The search looks for the strain along [001] under uniaxial stress that brings the minimum direct gap of GeO2 (P4_2/mnm) to 3.087 eV within 0.030 eV, using G0W0@PBE calculations in ABINIT. Crystal structures come from a prior relaxation with PBEsol. The available settings are -1, 0, +1 and +2 %. Runs at other settings are not possible.

At 0 %, the first calculation gives 3.311 eV.

The value is too high. With only one run the direction is unknown, so the next run probes +1 % and gives 3.174 eV.

The last two runs give a linear estimate of about +1.6 %, so the next run is at +2 %, the nearest available setting. It gives 3.039 eV.

The target 3.087 eV lies between the results for the neighbouring settings +1 % and +2 %, but neither is within the tolerance. The closest is +2 %, with 3.039 eV. A straight line between the two results reaches the target at about +1.6 %.